Using PET-OMAD-S in UPET, we searched for the strain along [110] under uniaxial stress at which RhRe (P4/mmm) has a density of 17.167 g/cm³, within 0.009 g/cm³. Only -1, 0, +1 and +2 % are available as settings for the runs.

At 0 %, the result is 17.221 g/cm³. It is known that stretching a crystal usually lowers its density. The result so far was too high, so the next setting was +1 %. This gave 17.165 g/cm³. The search stops here, since the result matches 17.167 g/cm³ within the tolerance.